### Search over pressure for a target lattice parameter a in HfPdWSi (Pmmm)

The question addressed here is what pressure gives HfPdWSi (Pmmm) a lattice parameter a of 3.42 Å, within 0.01 Å. It is answered by a sequence of PBE calculations in VASP. Calculations are available only at the following settings: 0, 2.5, 5 and 10 GPa.

Starting at 0 GPa, the value obtained is 3.48 Å. So far the result is too high. It is known that pressure usually shortens the lattice parameters. The search therefore moves to 5 GPa, which yields 3.45 Å. A straight line through the last two runs reaches the target at about 10.0 GPa. The nearest available setting is 10 GPa, which gives 3.42 Å. The result is within the tolerance, so no further run is needed. In total, three runs were made.